Finding the biaxial strain in the (001) plane that gives TiO2 (Pbca) the wanted mean nearest-neighbour distance

This section asks which biaxial strain in the (001) plane gives TiO2 (Pbca) a mean nearest-neighbour distance of 1.904 Å, within 0.001 Å. Each run is a PBEsol calculation in GPAW. We can run calculations at -1.2, 0, +1.2 and +2.4 %, and at no other settings.

Our first run is at +1.2 % and gives 1.892 Å.
It is well established that stretching a crystal usually moves its atoms apart. With the current value too low, the sensible next choice is +2.4 %, and it yields 1.904 Å.
That is within the tolerance, so the search stops here.